Which of 9 films that contain magnesium has a surface energy of 0.8 J/m², within 0.1 J/m²? To find out, the surface energy was calculated for one candidate after another with PET-OMat-S in UPET 0.3.1.

The following table shows the mean nearest-neighbour distance of each candidate, which was obtained in earlier calculations.

```
candidate,crystal structure,film,mean nearest-neighbour distance (Å)
MgVO3(110),Cmcm,9.3 Å,1.81
Mg2SbN3(110),Cmc2_1,10.2 Å,2.01
Mg2SnS3(10-10),P-3m1,13.1 Å,2.51
Mg2MnB6(001),C2/m,6.2 Å,1.88
MgGaN(100),P4/nmm,6.3 Å,1.93
MgGeN2(11-20),P3m1,8.1 Å,1.87
Mg3P2(11-20),P-3m1,10.3 Å,2.57
MgGaAu2(10-10),P6_3/mmc,7.6 Å,2.69
LaMgSi(110),I4_1md,7.7 Å,2.76
```

Earlier results for films that contain magnesium show that those with a larger mean nearest-neighbour distance mostly have a lower surface energy, and this was used to guide the choice of candidates.

The search started with MgGaN(100), giving a surface energy of 1.1 J/m².

Since the result is too high, I moved to Mg2SbN3(110), whose mean nearest-neighbour distance is larger at 2.01 Å, and this gives 1.5 J/m².

Mg2SbN3(110) gives a result further from the target, which goes against the rule of thumb and shows that the mean nearest-neighbour distance is not all that counts. The search continues below. Since the result is too high, I moved to LaMgSi(110), whose mean nearest-neighbour distance is larger at 2.76 Å, and this gives 0.9 J/m².

This is within the tolerance, so this crystal is the one that was being looked for.